This search addresses the share of La replaced by Y at which LaHO (P4/nmm) attains a lattice parameter c of 5.3123 Å (tolerance 0.0200 Å), using Quantum ESPRESSO at the PBE level. The search was confined to the discrete settings 0, 37.5, 50, 87.5 and 100 %.

The search is started at 0 %, where 5.7250 Å is obtained.
The value from the first run at an extreme setting was found to be too high, which left settings on one side only. 37.5 % was taken next and gave 5.5821 Å.
Proceeding further in the same direction, a calculation at 87.5 % is performed and gives 5.3714 Å.
The last step went in the right direction but not far enough, so 100 % is tried next, giving 5.3206 Å.
With 5.3206 Å at 100 %, the target is reached. In total, four runs were required.